Searching point defects in crystals that contain molybdenum for a given change in volume per atom

The goal is to find, among 10 point defects in crystals that contain molybdenum, a crystal whose change in volume per atom is 1.9 % to within 0.1 %. The change in volume per atom was computed with PBE+D3(BJ) in GPAW, candidate by candidate. These are the distance to the site's neighbours values from earlier calculations, one per candidate:

```
candidate    crystal structure                      defect  mean distance to neighbours (Å)
Mo3SeS5                     Cm                      10% Cl                             2.50
Mo2Se3S                   P3m1  Re-doped, cell of 24 atoms                             2.51
NbW2MoS8                 P-6m2  As-doped, cell of 36 atoms                             2.55
WMo3Se2S6                 Pmm2  Bi-doped, cell of 24 atoms                             2.86
W3MoSeS7                  P3m1  Br-doped, cell of 48 atoms                             2.64
NbMoTe2Se2               P-6m2                       25% V                             2.54
Mo2TeSe3                  P3m1  Bi-doped, cell of 24 atoms                             2.84
Mo4Te3Se2S3               P3m1  Fe-doped, cell of 36 atoms                             2.52
VWMo2S8                   Pmm2                    12.5% As                             2.60
Ta2WMoS8                  Pmm2                    12.5% Cl                             2.50
```

Looking at earlier results for point defects in crystals that contain molybdenum, those with a larger distance to the site's neighbours tend to have a larger change in volume per atom. I used that to pick candidates.

1. First up: Re-doped Mo2Se3S, with a change in volume per atom of −1.4 %.
2. Too low. Moving to a larger distance to the site's neighbours, the next candidate is Bi-doped WMo3Se2S6 (2.86 Å), which gives 2.6 %.
3. The linear estimate from the last two results is a distance to the site's neighbours of about 2.80 Å. Bi-doped Mo2TeSe3 comes closest among those left, with 2.84 Å, and gives 1.5 %.

After three runs, I have to report that the search came up empty. The results and the search rule both point to a distance to the site's neighbours somewhere between 2.84 Å and 2.86 Å, and there's no untried candidate in that interval. Bi-doped Mo2TeSe3's value of 1.5 % was the nearest we got.